Control of density in AlInFe2Cu2 (P-6m2) by pressure

In this example, runs with PBE in VASP are made at different settings of pressure until the density of AlInFe2Cu2 (P-6m2) lies within 0.050 g/cm³ of 7.931 g/cm³. The setting can take only the values 0, 2.5, 5 and 10 GPa, and each run uses one of these.

We begin at 0 GPa, which yields 7.507 g/cm³.

So far the value is too low. It is known that pressure raises the density. The search therefore moves to 2.5 GPa, with the result 7.667 g/cm³.

A linear estimate gives about 6.6 GPa. The next run uses the nearest available setting, 5 GPa, and yields 7.815 g/cm³.

The last step went in the right direction but not far enough. The next run is at 10 GPa, further on, and gives 8.081 g/cm³.

The search ends without a match. Between the neighbouring settings 5 GPa and 10 GPa the result passes the target of 7.931 g/cm³, yet both results lie outside the tolerance. 5 GPa comes closest, at 7.815 g/cm³. Linear interpolation puts the target at about 7.2 GPa.